## Screening crystals of space group P3m1 for a chosen minimum direct gap

Among 12 crystals of space group P3m1, find one with a minimum direct gap of 1.03 eV (tolerance 0.04 eV). Calculations: optB88-vdW in CP2K, one candidate per run. Geometries come from an earlier relaxation with PBE+D3(BJ). The mean atomic mass is already known for each candidate:

```
candidate    mean atomic mass (u)
Sn2Se3S                        84
Sn3SeS5                        66
Mo4Te2Se3S3                    81
ZrHfSnSe6                      96
PtSnSe2S2                      89
Sn2SeS3                        69
Ga4SeS3                        57
WMoTe2Se2                     115
In4SeS3                        79
Al4SeS3                        35
AlBN2                          16
Zr2SeS3                        60
```

For crystals of space group P3m1, previous calculations show mean atomic mass and minimum direct gap mostly moving in opposite directions: a higher mean atomic mass, a smaller minimum direct gap. The choice follows from that.

Ga4SeS3 goes first and gives a minimum direct gap of 1.24 eV. Above the target. A higher mean atomic mass is tried with Sn2SeS3 (69 u), which gives 1.04 eV. So this one matches 1.03 eV, and the search ends here.